At which biaxial strain in the (10-10) plane does the minimum direct gap of Si3N4 (P6_3/m) come to 4.58 eV, to within 0.01 eV? Calculations with PBEsol in Quantum ESPRESSO 7.5 are used to answer this. Calculations are available only at the following settings: -2.25, -1.5, -0.75 and 0 %.

At −0.75 %, the initial calculation yields 4.48 eV. This is below the target. Since a single run does not show which direction to take, a second run is made at −2.25 %. It gives 4.67 eV. From the last two runs, a linear estimate puts the target at about −1.54 %. Of the settings available, −1.5 % lies closest, and there the result is 4.58 eV. The result is within the tolerance, so no further run is needed. In total, three runs were made.